## Worked exercise: searching crystals of the WC type for a given density

Our target is a density of 14.85 g/cm³, with a tolerance of 0.50 g/cm³. The candidates are 13 crystals of the WC type. We compute their densities one by one with PBE in VASP 6.6.1. The following table lists the mean atomic mass of each candidate, which is known beforehand.

| candidate | mean atomic mass (u) |
|---|---|
| NaCu | 43 |
| TiAl | 37 |
| FePt | 125 |
| BeTe | 68 |
| ScW | 114 |
| RuSn | 110 |
| RbPd | 96 |
| GaAs | 72 |
| WBi | 196 |
| CaB | 25 |
| BaS | 85 |
| AuPd | 152 |
| NaH | 12 |

Earlier results give us a guide for crystals of the WC type. The mean atomic mass and the density mostly rise together in them. So a higher mean atomic mass points to a higher density. A first calculation for NaH yields a density of 1.40 g/cm³. That value is too low. A higher mean atomic mass should help, so we try AuPd (152 u). The result is 15.14 g/cm³. That is close enough to 14.85 g/cm³. This crystal is our answer.